We want to find the pressure at which Zn2CdSe2S (P3m1) has a volume per atom of 22.773 Å³, within 0.030 Å³. The runs are done with PBEsol, using the unnamed code. It is worth stating the constraint explicitly: the only settings available for runs are 0, 0.5, 1 and 1.5 GPa.

The first calculation is done at 0.5 GPa. It gives 22.930 Å³. The value so far is too high. Since pressure lowers the volume per atom, the next setting should lie on the side this indicates, and so we take 1.5 GPa, which gives 22.594 Å³.

A straight line through the last two runs reaches the target at about 0.97 GPa. The nearest available setting is 1 GPa, and it gives 22.759 Å³. With this the target of 22.773 Å³ is reached within the tolerance, and the search ends after three runs.